## Screening crystals that contain mercury by Fermi velocity

Goal: find which of 10 crystals that contain mercury has a Fermi velocity of 4.07 ×10⁵ m/s, within 0.40 ×10⁵ m/s. We calculate the Fermi velocity one candidate at a time with LDA (VWN) in FLEUR MaX-R8.1. The structures used here were relaxed with PBEsol first.

Known mean atomic mass values for the candidates:

| candidate | mean atomic mass (u) |
|---|---|
| MgHgSe2 (R-3m) | 95.71 |
| InHg2 (I4/mmm) | 172.00 |
| AlHg3 (I4/mmm) | 157.19 |
| HgCdTe2 (R-3m) | 142.05 |
| TlHg (CsCl type) | 202.49 |
| CdHgSb (half-Heusler) | 144.92 |
| NiCu2Hg (P4/mmm) | 96.59 |
| NiHgO2 (R-3m) | 72.82 |
| HgSnPb2 (Cm) | 183.42 |
| NiHg3 (Cu3Au type) | 165.12 |

The choice is guided by earlier results for crystals that contain mercury, where a higher mean atomic mass mostly came with a higher Fermi velocity. Starting with InHg2: 12.89 ×10⁵ m/s. Too high, so we chose NiHgO2, with a lower mean atomic mass of 72.82 u. It gives 3.06 ×10⁵ m/s. The linear estimate points to a mean atomic mass of about 83.01 u. Closest among the rest is MgHgSe2, with 95.71 u. Result: 3.58 ×10⁵ m/s. Too low, so we chose NiCu2Hg, with a higher mean atomic mass of 96.59 u. It gives 5.75 ×10⁵ m/s. Wrapping up the search here. None of the candidates we haven't tried has a mean atomic mass between 95.71 u and 96.59 u, which is where the results so far and the guiding rule say the wanted crystal should be. MgHgSe2 came closest with 3.58 ×10⁵ m/s.